## Finding a crystal of a chosen Debye temperature among crystals that contain antimony

A search is made among 12 crystals that contain antimony for a Debye temperature of 382.79 K, within 9.00 K. One candidate at a time is calculated, with MACE-MPA-0 in MACE. Known in advance for all candidates is the mean atomic mass, given in the following table.

```
candidate      structure  mean atomic mass (u)
Al3SbP2             Imm2                    44
SrZn2SbAs           P3m1                    83
Al7Sb3P4             R3m                    48
MnCu3Sb2            P4mm                    82
Ga6Sb5As              Cm                    92
In4SbAsP2          P-4m2                    90
Al5SbAs2P2         I-4m2                    47
Sc2PdPtSb2         P-4m2                   106
Cu2Ag10Sn3Sb          Pm                   105
Mg3Si2GeSb6         P31m                    78
SnSb2O6            P-31m                    51
SnPbBiSbCl2O4         Cm                    79
```

Previous results for crystals that contain antimony indicate that a higher mean atomic mass mostly comes with a lower Debye temperature. Candidates were chosen with this in mind.

For Cu2Ag10Sn3Sb, taken first, the Debye temperature is 165.69 K.

To bring the result up, SnSb2O6 is calculated next, with a lower mean atomic mass of 51 u. It gives 342.47 K.

Below target, so the next candidate has a lower mean atomic mass: Al3SbP2 at 44 u, giving 403.28 K.

A linear estimate from the last two results places the target near a mean atomic mass of 46 u. The closest remaining candidate, Al5SbAs2P2 at 47 u, gives 385.19 K.

This crystal meets the target. The search was completed in four runs.